Let us ask at what strain along [001] under uniaxial stress the density of Ta3Si2Ge4 (C222) equals 10.653 g/cm³, allowing a tolerance of 0.010 g/cm³. The answer comes from calculations with r2SCAN, made in VASP 6.6.1. Only a discrete set of settings can be examined here, namely -2, -1, 0, +1 and +2 %.

We begin at +1 % and obtain 10.524 g/cm³. It helps here to recall that stretching a crystal usually lowers its density. The value obtained so far is too low, so the next run uses -1 %, on the side this indicates, and yields 10.656 g/cm³.

The target of 10.653 g/cm³ is thus met within the tolerance, and the search ends. Exactly 10.653 g/cm³ would lie, by interpolation between the runs, at about -0.95 %.